Required biaxial strain in the (001) plane for a given density of Ba2ZrTiO6 (Fm-3m)

The question is at which biaxial strain in the (001) plane the density of Ba2ZrTiO6 (Fm-3m) reaches 6.047 g/cm³, within 0.006 g/cm³. I answer it with SCAN calculations in VASP. I can run the calculation at 0, +0.5, +1 and +1.5 % and at no other setting.

Starting point: +0.5 %, with a result of 6.131 g/cm³. The value so far is too high. Since stretching a crystal usually lowers its density, I moved to +1.5 %, which gave 6.046 g/cm³. That is within tolerance, so I stopped there. By interpolation, the setting for exactly 6.047 g/cm³ is close to +1.488 %.